Searching over thickness of a hydrogen-capped film with (10-10) faces for a target electron affinity in SiC (wurtzite)

Our question: at what thickness of a hydrogen-capped film with (10-10) faces does the electron affinity of SiC (wurtzite) reach 2.06 eV, within 0.04 eV? We answer it with HSE06@PBE calculations in GPAW. Keep in mind where the structures come from. They were relaxed earlier with PBE. Runs are possible at 5.4, 10.7, 16.1 and 21.4 Å, and at no other setting.

Run one, at 5.4 Å, gives 1.21 eV. We started at the extreme setting. The value was too low. So we can only move in one direction, and 10.7 Å comes next. It gives 1.80 eV. The last step went the right way, but not far enough. So we go further, to 21.4 Å. It gives 2.08 eV. This is close enough to the target of 2.06 eV. We stop here.

All runs are collected in the following table. They appear in the order in which they were done.

| thickness (Å) | electron affinity (eV) |
|---|---|
| 5.4 | 1.21 |
| 10.7 | 1.80 |
| 21.4 | 2.08 |